For Si5SnC6 (R3), the biaxial strain in the (0001) plane is sought at which the mean nearest-neighbour distance equals 1.933 Å within a tolerance of 0.001 Å. The calculations are done with MACE-MPA-0 in MACE. The settings for which runs can be made are limited to -1.6, -0.8, 0, +0.8 and +1.6 %. Values between or beyond these cannot be calculated.

Starting at 0 %, the calculation gives 1.921 Å. The result so far is too low, and since stretching a crystal usually moves its atoms apart, the setting +1.6 % is the appropriate next step. It gives 1.935 Å.

The target lies between the results at 0 % and +1.6 %, so the next run is made at +0.8 %, which lies between them. It gives 1.929 Å. Since +0.8 % and +1.6 % are adjacent settings whose results enclose the target of 1.933 Å, and neither lies within the tolerance, no suitable setting exists. The best available is +1.6 %, giving 1.935 Å. A linear estimate between the two results puts the target at about +1.33 %.